At what biaxial strain in the (100) plane does the volume per atom of Cu2CN2 (I4/mmm) come to 12.04 Å³, within 0.01 Å³? The runs below, done with vdW-DF-cx in SIESTA, answer this. I should say that runs are possible at -2.25, -1.5, -0.75 and 0 % and at nothing in between.

The first run was at 0 %, with a result of 12.14 Å³.

Up to now the value is too high. It is known that stretching a crystal usually gives it more volume. Following that, the search moves on to -0.75 %, where the result is 12.11 Å³.

A straight line through the last two runs reaches the target at about -2.50 %. The nearest setting available is -2.25 %, which gave 11.97 Å³.

Going by a straight line through the last two points, the target should be reached near -1.50 %. The nearest available setting, -1.5 %, gave 12.04 Å³.

That meets the target within the tolerance, so there was no need to go further. In all, the search used four runs.